### Finding the share of S replaced by As at which KYS2 (R-3m) reaches a target distance to the site's neighbours

Target: a distance to the site's neighbours of 2.752 Å for KYS2 (R-3m), with a tolerance of 0.008 Å. We vary the share of S replaced by As and calculate each case with MACE-MPA-0+D3(BJ) in MACE. The settings we can actually compute are 0, 7.14, 12.5 and 25 %, and no others.

We start at 25 % and get 2.916 Å. The first run used an end of the available range and gave a value above the target. Only settings on one side remain, so 12.5 % is run next. It gives 2.842 Å. Good direction, not there yet. Going further to 0 % gives 2.752 Å. The result matches 2.752 Å within the tolerance, which ends the search after three runs.